## Locating a crystal of required maximum atomic spin moment among crystals of space group Fd-3m

Among 14 crystals of space group Fd-3m we look for a crystal whose maximum atomic spin moment is 3.94 μB to within 0.20 μB. Each candidate is calculated separately with PBE+U, using VASP 6.6.1. The volume per atom of each candidate is known from earlier calculations and is listed below.

| candidate | volume per atom (Å³) |
|---|---|
| Fe2Hg2OF6 | 14.0 |
| Lu2Mn2O7 | 11.0 |
| V2Ir2O7 | 10.7 |
| Mn2Hg2OF6 | 14.6 |
| Lu2V2O7 | 11.3 |
| Mn2Co2OF6 | 12.2 |
| Zn2Fe2OF6 | 12.0 |
| CsMn2F6 | 17.4 |
| VInO2 | 13.5 |
| Gd3Cu2Au | 22.4 |
| Gd2Zr2O7 | 13.7 |
| Mg2Co2OF6 | 11.5 |
| V2Ru2O7 | 10.6 |
| Mn2Tl2O7 | 11.6 |

The choice is guided by a trend seen in earlier results for crystals of space group Fd-3m: where the volume per atom is larger, the maximum atomic spin moment is mostly larger. We start with V2Ru2O7, which gives 2.02 μB. The value is too low. Moving to a larger volume per atom, we calculate Fe2Hg2OF6, whose volume per atom is 14.0 Å³, and obtain 3.84 μB. Its result lies within the tolerance, so this is the crystal that was looked for.